# Which of the crystals of space group Pm comes closest to the wanted mean nearest-neighbour distance

Which of 12 crystals of space group Pm has a mean nearest-neighbour distance of 2.239 Å, within 0.030 Å? The mean nearest-neighbour distance is calculated with PET-OMat-S in UPET, one candidate at a time. Known values of mean atomic mass for the candidates are listed below.

```
candidate    mean atomic mass (u)
Zn3CdSe4                    78.05
SiGe2Sn3N8                  45.82
Ge3Sn3N8                    49.01
HfTa2W3C6                   97.00
GaB3Sb2AsP                  56.45
NbNi2PtSi4                  64.71
Mg4Te2SeS                   57.93
Y3Sc4GaN8                   39.27
CuAgPdSn                    99.14
Zn2Pb2Se3S                 101.77
Hf2Ti5IrSi8                 63.33
Ta2NbPO10                   46.13
```

Among crystals of space group Pm, a higher mean atomic mass has mostly gone with a larger mean nearest-neighbour distance in earlier results. The choice of candidates follows this. The search starts with Zn3CdSe4, which gives 2.505 Å. To bring the value down, a candidate with a lower mean atomic mass is taken: Mg4Te2SeS, at 57.93 u. The result is 2.594 Å. The value for Mg4Te2SeS went against the rule of thumb, away from the target. This shows that the mean atomic mass does not account for everything. The search carries on. Since the value is too high, the search moves to a lower mean atomic mass. Y3Sc4GaN8, with 39.27 u, gives 2.232 Å. The target was 2.239 Å. This crystal meets it within the tolerance, so the search stops here.